Which of the crystals of space group R-3m has the required mean nearest-neighbour distance

Exercise: which of 9 crystals of space group R-3m has a mean nearest-neighbour distance of 2.457 Å, within 0.060 Å? The mean nearest-neighbour distance is calculated one candidate at a time with MACE-MPA-0 in MACE.

The candidates and their known mean atomic masses:

```
candidate  mean atomic mass (u)
TiRuSi4                      44
CuRh                         83
KGaO2                        35
Sn4As3                      100
MnFe2Si                      49
TiSi3O8                      22
Y4GaAgHg2                   117
MgIn                         70
B4C                          11
```

The choice is guided by a trend seen in earlier results for crystals of space group R-3m: a higher mean atomic mass mostly comes with a larger mean nearest-neighbour distance.

The first candidate is Y4GaAgHg2. Its mean nearest-neighbour distance comes out as 3.154 Å. The value exceeds the target, so the choice moves to a lower mean atomic mass. MgIn (70 u) gives 3.108 Å. The result exceeds the target. We therefore choose TiSi3O8, whose mean atomic mass is lower (22 u), and obtain 1.635 Å. A straight line through the last two results puts the target at a mean atomic mass of about 49 u. Of the remaining candidates, MnFe2Si comes nearest (49 u). It gives 2.416 Å. This crystal is the one sought, and the search ends.